### Which pressure brings the band gap of H10C15O2 (P-1) to a set value?

For H10C15O2 (P-1), find the pressure that gives a band gap of 3.28 eV, to within 0.02 eV. You compute each setting with DD-r2SCANH in the unnamed plane-wave code. Before these calculations, another method, r2SCAN+D3(BJ), relaxed the structures. Only the settings 0, 0.5, 1 and 2 GPa are available for runs.

A first calculation at 0 GPa gives 3.49 eV. The first value is too high, and the setting behind it already lies at the edge of the range. The remaining candidates all lie on one side, and 1 GPa comes next. It yields 3.28 eV. That meets the target within the tolerance. The search ends here, after two runs.